The question was at which shear strain between [100] and [010] the mean nearest-neighbour distance of WMoSi2Ge2 (Cmmm) came to 2.6375 Å, within 0.0008 Å. This was answered by PBE calculations in VASP. The runs were limited to 0, +0.75, +1.5 and +2.25 %. No other settings were possible.

Started at 0 %. Result: 2.6446 Å. The result of the first run, made at an end of the range of settings, was too high. That left only the settings on one side. +1.5 % was tried next and gave 2.6392 Å. From a straight line through the last two points, the target lay at about +1.97 %. At +2.25 %, the nearest available setting, the result was 2.6350 Å. Neither +1.5 % nor +2.25 % gave a result within the tolerance, although the target of 2.6375 Å fell between them and no setting lay between the two. The nearest result was 2.6392 Å, from +1.5 %. Interpolating linearly between them gave an estimate of about +1.80 %.